**Screening of point defects in crystals that contain carbon for a given maximum gap near the Fermi level**

The aim was to find which of 10 point defects in crystals that contain carbon has a maximum gap near the Fermi level of 1.161 eV, within 0.100 eV. Candidates were calculated one after another using LDA in VASP 6.6.1.

Previous calculations give the distance to the site's neighbours of all candidates. They are summarised in the table that follows.

| candidate | crystal structure | defect | mean distance to neighbours (Å) |
|---|---|---|---|
| Al2CS | R3m | As-doped, −2% biaxial strain in the (0001) plane, cell of 28 atoms | 2.35 |
| HfSiC2 | R3m | P-doped, cell of 28 atoms | 2.35 |
| Si4SnC5 | P3m1 | B-doped, cell of 40 atoms | 1.95 |
| SiC | R3m | 4.17% In | 2.13 |
| TiGeC2 | P6_3mc | In-doped, cell of 32 atoms | 2.17 |
| TiSi3C4 | P3m1 | N-doped, cell of 32 atoms | 1.94 |
| LiAlC2O6 | R-3 | P-doped, cell of 40 atoms | 1.72 |
| Si2CO6 | C2 | 4.17% N | 1.39 |
| C | diamond | B-doped, cell of 32 atoms | 1.58 |
| GeC7 | P-43m | P-doped, cell of 64 atoms | 1.72 |

The search is guided by a trend seen in earlier results for point defects in crystals that contain carbon. In these, a larger distance to the site's neighbours is mostly accompanied by a smaller maximum gap near the Fermi level.

We started with P-doped LiAlC2O6, which gave 1.625 eV.

To lower the result, the next candidate needed a larger distance to the site's neighbours. B-doped Si4SnC5, with 1.95 Å, gave 1.089 eV.

It is therefore the crystal that was looked for. The search required two runs.